This search addresses the strain along [001] under uniaxial stress at which NiPdPt2Si4 (Pm) attains a density of 9.525 g/cm³ (tolerance 0.004 g/cm³), using UPET 0.3.1 at the PET-OMat-S level. The accessible settings were limited to -1, 0, +1 and +2 %, and no intermediate values were considered.

The first run, at 0 %, gives 9.554 g/cm³.

+2 % was tried next, because the value so far was too high and stretching a crystal usually lowers its density. It gave 9.500 g/cm³.

A linear estimate from the last two runs places the target near +1.1 %, so the closest available setting, +1 %, is used next and yields 9.527 g/cm³.

The tolerance is therefore satisfied, and the search was completed after three runs.